Which of 10 crystals of two elements has a minimum direct gap of 0.9 eV, within 0.2 eV? The minimum direct gap is calculated with rSCAN in GPAW, one candidate at a time. Before these calculations, the structures had already been relaxed with PBEsol. Before any calculation, the mean atomic mass of every candidate is at hand:

```
candidate            mean atomic mass (u)
LiCl (rock salt)                       21
GaP (wurtzite)                         50
TiO2 (P4_2/mnm)                        27
BeTe (wurtzite)                        68
Si3N4 (I-43d)                          20
Rb2S (antifluorite)                    68
KF (rock salt)                         29
HgTe (P3_221)                         164
TiO2 (Pa-3)                            27
SiGe (Pm)                              50
```

For crystals of two elements, the mean atomic mass and the minimum direct gap tend to move in opposite directions. Earlier results show that a higher mean atomic mass mostly means a smaller minimum direct gap. The search follows that hint.

1. We start with BeTe. The calculation gives 3.2 eV.
2. That is too high, so the next candidate should have a higher mean atomic mass. The choice is HgTe, whose mean atomic mass is 164 u. It gives 0.8 eV.

This crystal matches 0.9 eV closely enough. The search is over.